Selecting among crystals of three elements by their maximum zone-centre phonon frequency without LO shift

We searched 9 crystals of three elements for a maximum zone-centre phonon frequency without LO shift of 287 cm⁻¹ (within 9 cm⁻¹). The maximum zone-centre phonon frequency without LO shift of each candidate was computed in turn with PET-OMat-S+D3(BJ) in UPET. We start from the mean nearest-neighbour distance values of the candidates, which earlier calculations have already provided.

| candidate | mean nearest-neighbour distance (Å) |
|---|---|
| GaIn5P6 (P3m1) | 2.50 |
| CdHgBr4 (P-4m2) | 2.65 |
| GaInP2 (P3m1) | 2.41 |
| Al6GaAs7 (I-4m2) | 2.45 |
| ZrNiSn (half-Heusler) | 2.63 |
| Y2SeS2 (P-3m1) | 2.60 |
| SbSeS (C2/m) | 2.46 |
| NbRuP (half-Heusler) | 2.51 |
| Sc4InN5 (I4/m) | 2.20 |

For crystals of three elements, earlier results indicate that the maximum zone-centre phonon frequency without LO shift is mostly lower where the mean nearest-neighbour distance is larger. We rely on this when choosing candidates.

1. The search starts with GaInP2, which gives 366 cm⁻¹.
2. The value lies above the target, so we move to NbRuP, whose larger mean nearest-neighbour distance of 2.51 Å should help. It gives 283 cm⁻¹.

The result falls within the tolerance, so this is the crystal the search was after.